The target is a work function of 4.584 eV, within 0.070 eV, and the candidates are 13 films with (100) faces. Calculations with PBEsol in VASP 6.6.1 are run for one of them at a time.

For each candidate the mean nearest-neighbour distance is known from earlier calculations, and the values are as follows.

| candidate | crystal structure | film | mean nearest-neighbour distance (Å) |
|---|---|---|---|
| CoPdSi2(100) | P2_1 | 9.2 Å | 2.354 |
| Al4Ni3Pt(100) | Cmmm | 11.6 Å | 2.466 |
| BaLiGaP2(100) | I-4m2 | 6.0 Å | 2.535 |
| Co2Sb(100) | P4/nmm | 9.3 Å | 2.442 |
| Ba2CuO3(100) | Immm | 7.6 Å | 2.121 |
| Ca4SbPO(100) | I4mm | 11.3 Å | 2.537 |
| CoW2B2(100) | Immm | 6.3 Å | 2.023 |
| RuO2(100) | – | 11 Å, O at the surface | 1.917 |
| MnGaFeBi(100) | Pmn2_1 | 4.1 Å | 2.530 |
| LaNi2Si2(100) | I4/mmm | 6.1 Å | 2.408 |
| SnBi(100) | I-4m2 | 15.5 Å | 3.120 |
| Co4Ni(100) | C2/m | 7.1 Å | 2.376 |
| CoB(100) | Pnma | 10.2 Å | 1.929 |

In earlier results for films with (100) faces, the mean nearest-neighbour distance and the work function mostly move in opposite directions: a larger mean nearest-neighbour distance tends to come with a smaller work function. This informs which candidate we take.

We start with CoPdSi2(100), which gives 4.683 eV. We are above the target, so we move to a larger mean nearest-neighbour distance and take Co4Ni(100) (2.376 Å). The result is 4.610 eV. This is the crystal we were looking for, and the search ends here.